Using VASP with PBE+D3(BJ), we change the number of layers for InSe (C2/m) until its electron affinity lies within 0.02 eV of 4.14 eV. Runs can be done only at 1, 2, 3 and 4 layers.

The run at 1 layer comes first and returns 3.71 eV. The first run used an end setting of the range and its result was too low, so only settings on one side remain. The next is 2 layers, which gives 4.00 eV.

The change helped but was not enough. At 3 layers, further along, the result is 4.13 eV. The result is close enough to 4.14 eV, and the search ends here.